For W4TeS7 (P3m1), the task is to tune the strain along [11-20] under uniaxial stress until the volume per atom is 17.57 Å³, within 0.03 Å³. Each setting is calculated with PET-OMAD-S+D3(BJ) in UPET 0.3.1. Only the settings -3, -1.5, 0, +1.5 and +3 % are available for runs.

The first run, at 0 %, gives 17.26 Å³.

Our current value was too low. Physics helps here: stretching a crystal usually gives it more volume. That fixes the side of the next setting, +3 %, and the run there gave 17.56 Å³. This lies close enough to the target value of 17.57 Å³, so no further runs are needed.